Selecting sheets that contain platinum by ionisation energy

The task is to identify which of 8 sheets that contain platinum has an ionisation energy within 0.05 eV of 5.33 eV, calculating the ionisation energy with PBEsol in GPAW for one candidate at a time. Earlier calculations give the mean nearest-neighbour distance of each candidate, listed below.

```
candidate  mean nearest-neighbour distance (Å)
Pt2SnSe6                                 2.520
ZrPtSn2S8                                2.455
Pt2SnS6                                  2.396
Pt3SnSe8                                 2.521
HfPtSe4                                  2.556
Pt2SnTe6                                 2.696
ZrHf2PtS8                                2.463
PtSnTe4                                  2.719
```

The search draws on a trend seen earlier for sheets that contain platinum: a larger mean nearest-neighbour distance mostly comes with a lower ionisation energy.

1. We start with Pt3SnSe8: 5.55 eV.
2. Above target, so the search moves to Pt2SnTe6, with a larger mean nearest-neighbour distance (2.696 Å), and obtains 4.68 eV.
3. The last two results, on a straight line, place the target near a mean nearest-neighbour distance of 2.565 Å. We take HfPtSe4, the closest of the rest at 2.556 Å, and obtain 5.09 eV.

With three runs completed, the results and the guiding rule narrow the mean nearest-neighbour distance of the wanted crystal to the range from 2.521 Å to 2.556 Å. The candidate list contains no untried crystal in this range, so the search ends here. The nearest result was 5.55 eV, for Pt3SnSe8.